### Cs2PdC2 (P-3m1): setting the minimum direct gap by pressure

We want to know at what pressure the minimum direct gap of Cs2PdC2 (P-3m1) comes to 2.48 eV, give or take 0.01 eV. To find out, we run G0W0@LDA in ABINIT. Before running these calculations, we relaxed all structures with PBE. Calculations are limited to this set: 0, 0.5, 1 and 2 GPa.

The first run, at 1 GPa, gives 2.44 eV.

We are below the target and do not yet know which way to go, so we also run at 2 GPa. That gives 2.51 eV.

Here the search runs out of settings. 2.48 eV lies between what 1 GPa and 2 GPa give, but both results are outside the tolerance. The nearer one comes from 2 GPa, with 2.51 eV. A straight line between the two results suggests about 1.57 GPa as the setting that would reach the target.